To find a bulk modulus of 49.9 GPa, within 3.0 GPa, among 8 crystals that contain cadmium, we calculate the bulk modulus of single candidates in turn, with PBE in Quantum ESPRESSO. Below is the volume per atom of each candidate, taken from earlier calculations.

| candidate | structure | volume per atom (Å³) |
|---|---|---|
| Cd3TeSeS | P3m1 | 30.6 |
| Cd3HgSeS3 | P3m1 | 27.3 |
| MgZn4CdO6 | Cm | 13.0 |
| ZnCdO2 | P-4m2 | 14.5 |
| RbScCdN2 | P-4m2 | 21.8 |
| MgZn2CdTe4 | P3m1 | 32.4 |
| Mg2ZnCdS4 | I-42m | 23.0 |
| Zn2CdHgSe4 | P-42m | 26.7 |

For crystals that contain cadmium, earlier results suggest that volume per atom and bulk modulus mostly move in opposite directions. A candidate with a larger volume per atom is therefore likely to have a lower bulk modulus, and we choose accordingly.

Starting with MgZn4CdO6, we obtain 120.1 GPa. This is too high, so we turn to a crystal with a larger volume per atom: Cd3HgSeS3, whose volume per atom is 27.3 Å³. It gives 50.0 GPa. This value is within the tolerance, so this crystal is the one we wanted.